BeSe (zinc blende): finding the biaxial strain in the (001) plane that gives the wanted minimum direct gap

I wanted the biaxial strain in the (001) plane at which BeSe (zinc blende) has a minimum direct gap of 4.371 eV, to within 0.008 eV. To find it, I ran PBEsol in Quantum ESPRESSO. The only settings available for runs are -2.25, -1.5, -0.75 and 0 %.

I began with 0 % and got 4.312 eV. The next run uses -1.5 % and gives 4.389 eV. I chose it because the first run, made at the extreme setting, gave a result that was too low, so only settings on one side were left. Since -1.5 % and 0 % bracket the target, the next run is at -0.75 %, between them, giving 4.351 eV. No available setting hits the target. The results for -1.5 % and -0.75 % bracket 4.371 eV, yet both miss the tolerance. I note -1.5 % as the closest, at 4.389 eV, and a linear interpolation puts the target at roughly -1.14 %.